## Tuning the in-plane stress of In3AsP2 (P3m1) by biaxial strain in the (0001) plane

Which biaxial strain in the (0001) plane gives In3AsP2 (P3m1) an in-plane stress of 1.20 GPa, within 0.20 GPa? This is determined with GFN1-xTB in tblite. No settings other than -2, -1, +1 and +2 % are available for runs.

At +2 % the result is 2.14 GPa. The current value is too high. It is known that more stretching needs more tensile stress. The next setting is therefore +1 %, giving 1.10 GPa. The result is within the tolerance, and the search stops. Exactly 1.20 GPa lies at about +1.10 %, by interpolation between runs.